Looking among films with (110) faces for one with a given ionisation energy

To find a crystal among 14 films with (110) faces with an ionisation energy of 5.816 eV (within 0.200 eV), I calculated candidates one at a time using HSE06 in VASP. Structures came from an earlier relaxation with r2SCAN. For each candidate, the band gap is available from earlier calculations:

\begin{tabular}{lrrr}
\hline
candidate & crystal structure & film & band gap (eV) \\
\hline
AlN(110) & zinc blende & 12.4 Å & 4.0 \\
InSb(110) & zinc blende & 9.2 Å & 1.4 \\
PbSe(110) & rock salt & 13.2 Å & 1.5 \\
NiAsO4(110) & I4\_1md & 13.2 Å & 1.3 \\
MgScGa(110) & half-Heusler & 9.0 Å & 0.4 \\
SnSiO4(110) & C222\_1 & 15.4 Å & 4.4 \\
SnPbTe2(110) & P4/mmm & 6.4 Å & 1.3 \\
CuInS2(110) & I-42d & 5.8 Å & 2.0 \\
Mg2C(110) & antifluorite & 11.5 Å & 1.2 \\
CuBr(110) & zinc blende & 4.0 Å & 3.0 \\
LaVO4(110) & I4\_1/amd & 5.3 Å & 4.9 \\
HfNiGe(110) & half-Heusler & 12.3 Å & 0.4 \\
K2O(110) & antifluorite & 9.0 Å & 1.9 \\
SrCaPCl(110) & P4/mmm & 6.1 Å & 2.0 \\
\hline
\end{tabular}

The choice is guided by a trend seen in earlier results for films with (110) faces: a larger band gap mostly goes with a higher ionisation energy.

1. The first candidate is LaVO4(110), and its ionisation energy comes out as 8.154 eV.
2. That is too high, so a crystal with a smaller band gap comes next: CuBr(110), whose band gap is 3.0 eV. It gives 5.729 eV.

So CuBr(110) does it, giving 5.729 eV, after two runs.